The search is among 11 crystals of space group R-3. The target is a minimum direct gap of 3.4 eV, within 0.1 eV. Calculations are made singly, with PBE+D3(BJ) in VASP. The mean nearest-neighbour distance of each candidate is known from earlier calculations. The values are listed below.

```
candidate,mean nearest-neighbour distance (Å)
MgSiO3,1.82
AsHO3,1.61
AgBiP2Se6,2.34
AlBiO3,1.95
CaSbSe3,2.60
MgSbSe3,2.56
SbBr3,2.76
SbCl3,2.46
CsBrF6,2.06
AsI3,2.83
BiI3,3.09
```

Earlier results for crystals of space group R-3 show that those with a larger mean nearest-neighbour distance mostly have a smaller minimum direct gap. This is used to guide the choice. The first choice is BiI3, with a result of 2.4 eV. The value is too low. The next candidate, SbBr3, has a smaller mean nearest-neighbour distance (2.76 Å). For it, 2.3 eV is obtained. For SbBr3, the value moved the wrong way. The mean nearest-neighbour distance is therefore not the only factor. The search goes on. Since the result is too low, the next candidate has a smaller mean nearest-neighbour distance. SbCl3, with 2.46 Å, gives 3.4 eV. The crystal sought has therefore been found.